**The Debye temperature of crystals that contain indium and the search for a set value**

The search covers 13 crystals that contain indium. Target: a Debye temperature of 456 K, within 20 K. Each run is one MACE-MPA-0+D3(BJ) calculation in MACE for one candidate.

From earlier calculations, the mean nearest-neighbour distance of each candidate is known:

| candidate | mean nearest-neighbour distance (Å) |
|---|---|
| GaInSb2 (P3m1) | 2.70 |
| YSc2InN4 (R3m) | 2.30 |
| GaIn3Cu4O8 (C2/m) | 1.92 |
| In5SbAs2P2 (Imm2) | 2.61 |
| AlInO3 (R-3c) | 1.95 |
| LaScIn2O6 (P-3m1) | 2.16 |
| ScInO3 (Pmn2_1) | 2.15 |
| GaInSb2 (R3m) | 2.70 |
| GaIn4As5 (Imm2) | 2.58 |
| Sc2Al2InN5 (R3m) | 2.16 |
| GaInAsN (Cm) | 2.14 |
| Y2InN3 (C2/m) | 2.39 |
| Zn2Al2GaInO8 (C2/m) | 1.96 |

For crystals that contain indium, a larger mean nearest-neighbour distance mostly means a lower Debye temperature. We use this to choose the next candidate.

1. We calculate GaInAsN first. It gives 226 K.
2. Below the target. Next candidate: AlInO3, with a smaller mean nearest-neighbour distance of 1.95 Å. Result: 465 K.

This crystal meets the target of 456 K. The search ends after two runs.